For YBe2N2Cl (P-6m2), the biaxial strain in the (0001) plane that brings the volume per atom to 11.716 Å³ within 0.040 Å³ was sought through calculations with PBE in VASP. No settings other than -1.6, -0.8, 0, +0.8 and +1.6 % can be used in the calculations.

The first run, at +0.8 %, gave 12.058 Å³. Because stretching a crystal usually gives it more volume, a value that is too high indicates on which side the next setting should lie. Accordingly, 0 % was tried, with a result of 11.877 Å³. According to a straight line through the two latest results, the target lies at about −0.71 %. At −0.8 %, the nearest possible setting, 11.697 Å³ was obtained. The target of 11.716 Å³ was thus met within the tolerance, and no further runs were made.